Using VASP 6.6.1 with r2SCAN0, we calculate the band gap of 8 crystals that contain oxygen one at a time, until one reaches 2.825 eV within 0.030 eV. We take the crystal structures as relaxed earlier with r2SCAN+D3(BJ). Each candidate comes with a known mean atomic mass, listed here.

```
candidate	mean atomic mass (u)
SrTl2O2 (R-3m)	106
TeH5C9ClO (P-1)	17
Ge3Bi2O9 (P6_3/m)	56
MgSnO2 (Pmm2)	44
H5SeC9ClO (P-1)	14
BaSrTl4O4 (P2/m)	111
H5C9SClO (P-1)	12
MgSnO2 (Imma)	44
```

Among crystals that contain oxygen, a higher mean atomic mass has mostly gone together with a larger band gap in earlier results. This helps us decide which candidate to try next. For BaSrTl4O4, the first crystal we calculate, the band gap is 2.965 eV. We are above the target, and a crystal with a lower mean atomic mass comes next: SrTl2O2, at 106 u. Its result is 3.362 eV. The result for SrTl2O2 moved away from the target, against the rule of thumb, so the mean atomic mass is not all that counts. We continue the search. Since the value is too high, the next candidate should have a lower mean atomic mass. We take Ge3Bi2O9, with 56 u, which gives 5.485 eV. This result for Ge3Bi2O9 lies further from the target, which the rule of thumb did not predict. So the mean atomic mass is only part of the picture, and we carry on. We are above the target, and a crystal with a lower mean atomic mass comes next: H5C9SClO, at 12 u. Its result is 2.837 eV. This is close enough to the target, so we have found the crystal in question.